For Be4Te3Se (P-4m2), which pressure gives a c-axis lattice thermal conductivity at 300 K of 52.06 W/(m K), within 0.70 W/(m K)? I find out by running PET-OMAD-S calculations in UPET 0.3.1. Keep in mind that the calculations cover just 0, 2, 4 and 6 GPa. Values in between were not computed.

My first run, at 0 GPa, gives 36.80 W/(m K). Too low on the first run, at a setting that cannot be pushed further: so the remaining candidates all lie on one side. The next run uses 4 GPa and gives 48.94 W/(m K). I keep going the same way, to 6 GPa, since the last step was right but too short. It yields 51.69 W/(m K). This meets the target of 52.06 W/(m K) within the tolerance, and the search stops.